The problem is to find which of 15 crystals that contain sulfur has a minimum direct gap of 1.818 eV, within 0.070 eV. The minimum direct gap is calculated with r2SCAN in VASP, for one candidate at a time. It should be mentioned that the crystal structures had been relaxed with PBE before these values were calculated. For all candidates, the mean atomic mass is known in advance. The values are as follows.

| candidate | mean atomic mass (u) |
|---|---|
| MnS (NiAs type) | 43.50 |
| Y2GeS4 (I-4m2) | 54.10 |
| Pb4Te2SeS (P2/m) | 149.38 |
| GePbTeS (Pmmn) | 109.87 |
| Cd5SeS4 (R3m) | 76.93 |
| InS (Pnnm) | 73.44 |
| Li3PS4 (I-42m) | 22.50 |
| Cd6TeSe2S3 (P3m1) | 88.02 |
| Cd4Te3S (P-4m2) | 108.06 |
| Zn4SnS5 (R3m) | 54.05 |
| Cd5Se2S3 (R3m) | 81.62 |
| TiSnS4 (Imma) | 49.14 |
| Zn2CdS3 (I-4m2) | 56.56 |
| Zn2SeS (P6_3mc) | 60.45 |
| AlGa2InS6 (Cm) | 47.36 |

Among crystals that contain sulfur, a higher mean atomic mass has mostly gone together with a smaller minimum direct gap in earlier results. We use this tendency to choose among the candidates. We begin with Cd5SeS4, for which the calculation gives 1.105 eV. The value lies below the target, which points to a crystal with a lower mean atomic mass. For AlGa2InS6, with 47.36 u, the result is 1.800 eV. This meets the requirement, and the search is complete after two runs.